The aim is to find the biaxial strain in the (0001) plane at which VMoN2 (P3m1) has a volume per atom of 9.14 Å³, to within 0.01 Å³. The runs use PBEsol in VASP. The settings available for the runs are -1.5, -1, -0.5 and 0 %, and no others.

We start at -1.5 % and get 8.93 Å³. Because stretching a crystal usually gives it more volume and the current value is too low, the next setting to try is -1 %. This yields 9.00 Å³. From the last two runs, a linear estimate points to 0.00 %. Rounding to the nearest available setting, we run at 0 % and obtain 9.14 Å³. This is close enough to 9.14 Å³: 9.14 Å³ at 0 %, found in three runs.